To find at which strain along [001] under uniaxial stress the volume per atom of Mo2N (I4_1/amd) comes to 11.52 Å³, within 0.01 Å³, we ran calculations with LDA in Quantum ESPRESSO. Only the settings -1, 0, +1 and +2 % can be used for the calculations.

A first run at 0 % gives 11.57 Å³. The value so far is too high. Since stretching a crystal usually gives it more volume, the next run moves to −1 %, which gives 11.52 Å³. With this result inside the tolerance, the search for 11.52 Å³ is complete after two runs.